Among 13 crystals of three elements, one with a Young's modulus of 73.35 GPa to within 4.00 GPa is sought. Candidates are calculated one after another, using SevenNet-l3i5 in SevenNet. The volume per atom of each candidate is known from earlier calculations and is listed below.

| candidate | volume per atom (Å³) |
|---|---|
| ZrW3C4 (R-3m) | 11.1 |
| FePd2Pt (Fmmm) | 14.6 |
| Si2Ge3Sn (I-4m2) | 24.2 |
| Co3WSi4 (R3) | 12.1 |
| Al7Co5Pt2 (P2/m) | 12.5 |
| Be3CdTe4 (P-43m) | 26.2 |
| HfSnO4 (C2/m) | 14.2 |
| NbCo2Rh (P4/mmm) | 13.2 |
| Zn2Cd5O7 (C2/m) | 12.7 |
| Ti2Se2O (P-6m2) | 17.7 |
| WMo2O9 (Cmmm) | 15.6 |
| CaCN2 (R-3m) | 14.9 |
| NiPtSi (half-Heusler) | 14.1 |

The selection relies on a trend seen in earlier results for crystals of three elements: a larger volume per atom mostly accompanies a lower Young's modulus.

For the first candidate, WMo2O9, the Young's modulus comes out as 232.51 GPa.

The result is too high. The next candidate therefore has a larger volume per atom: Be3CdTe4, at 26.2 Å³, which gives 56.14 GPa.

A linear estimate from the last two results puts the target near a volume per atom of 25.2 Å³. The nearest remaining candidate is Si2Ge3Sn (24.2 Å³), which yields 73.98 GPa.

The result agrees with the target of 73.35 GPa within the tolerance, and this crystal is therefore the one that was sought.